Calculations with r2SCAN, done in VASP, are used to find the biaxial strain in its plane at which the minimum direct gap of AlI3 (single layer) comes to 2.987 eV, within a tolerance of 0.004 eV. For reference, the available settings are 0, +1, +2 and +3 %, and no others.

A first run is made at 0 %. The result is 2.916 eV. Since the first run already used the outermost setting and fell short, only one side of the range is left to try. With +2 %, the value comes out at 2.989 eV. The value is now close enough to 2.987 eV, and the search ends after two runs.